How the biaxial strain in the (010) plane controls the mean nearest-neighbour distance of NbMoAs2 (Pmm2)

For NbMoAs2 (Pmm2), the mean nearest-neighbour distance depends on the biaxial strain in the (010) plane. The aim is a mean nearest-neighbour distance of 2.5691 Å, within 0.0006 Å. We calculate it with PET-OMAD-S in UPET 0.3.1. Runs are possible at 0, +1, +2 and +3 %, and at no other setting.

The first setting is 0 %. It gives 2.5648 Å.

So far the result is too low. It is known that stretching a crystal usually moves its atoms apart. The search therefore moves to +1 %. The value there is 2.5689 Å. The target of 2.5691 Å is thus met. The search required two runs.